# Searching among crystals of four elements for a crystal with a given bulk modulus

Here I look among 9 crystals of four elements for one with a bulk modulus of 128 GPa within 7 GPa, calculating each candidate in turn with SevenNet-l3i5 in SevenNet. Here is the mean nearest-neighbour distance of each candidate as known from earlier calculations.

```
candidate    structure  mean nearest-neighbour distance (Å)
TiNiMo2Ge8          Pm                                 2.58
BaCaHf2O6           Pm                                 2.18
Al2In2Sb3As       Pmm2                                 2.67
Al3Ga3SbAs5       P3m1                                 2.50
Co2Pd2Si3Ge         Pm                                 2.35
Ni6Ir2Si3Ge         Pm                                 2.32
ZrHf3Si2Ge2         Pm                                 2.62
Ta2WMoP4          P3m1                                 2.49
TiV2MoN4         P-3m1                                 2.11
```

I choose using a trend from earlier results for crystals of four elements: where the mean nearest-neighbour distance is larger, the bulk modulus is mostly lower.

1. For BaCaHf2O6, my first candidate, I obtain 143 GPa.
2. The result is above the target. Next I try Ni6Ir2Si3Ge, whose mean nearest-neighbour distance is larger (2.32 Å), and obtain 180 GPa.
3. The result for Ni6Ir2Si3Ge moved away from the target, against the rule of thumb. So the mean nearest-neighbour distance is not all that counts, and I continue the search. To bring the value down I need a larger mean nearest-neighbour distance, so I calculate Ta2WMoP4 (2.49 Å) and find 222 GPa.
4. Contrary to the rule of thumb, Ta2WMoP4 brings me further from the target. I note that the mean nearest-neighbour distance is not all that counts and carry on. To bring the value down I need a larger mean nearest-neighbour distance, so I calculate ZrHf3Si2Ge2 (2.62 Å) and find 123 GPa.

That matches the target of 128 GPa within the tolerance, so I stop here.